Log: density of CdHgTeSe (R3m) as a function of share of Se replaced by S

I want to find the share of Se replaced by S at which the density of CdHgTeSe (R3m) reaches 6.53 g/cm³, within 0.01 g/cm³, using r2SCAN+D4 calculations in the unnamed plane-wave code. Runs are possible at 0, 33.3, 66.7 and 100 % and at no other setting.

First setting tried: 0 %. Result: 6.76 g/cm³. My starting point was already at the end of the range, and the result there was too high. That leaves only one direction to go, so the next run was 66.7 %, which gave 6.61 g/cm³.

Right direction, not far enough. Next is 100 %, further on, which gives 6.53 g/cm³. Good enough: the result is within tolerance, and I made three runs in total.